The aim here is to find the biaxial strain in the (001) plane at which the mean nearest-neighbour distance of CaLi4N2 (I4_1/amd) reaches 2.0051 Å, to within 0.0030 Å. This was done with calculations using SevenNet-l3i5 in SevenNet 0.13.0. For this part of the report, the only settings that could be modelled were -2.4, -1.2, 0, +1.2 and +2.4 %.

The search began with a run at 0 %, giving 2.0399 Å.

It is known that stretching a crystal usually moves its atoms apart. As the result up to this point was too high, this pointed towards -1.2 %, which gave 2.0272 Å.

A linear estimate from the last two runs puts the target at roughly -3.3 %, so the next run was at -2.4 %, the closest setting available. It gives 2.0067 Å.

As this falls within the tolerance, no further runs were needed.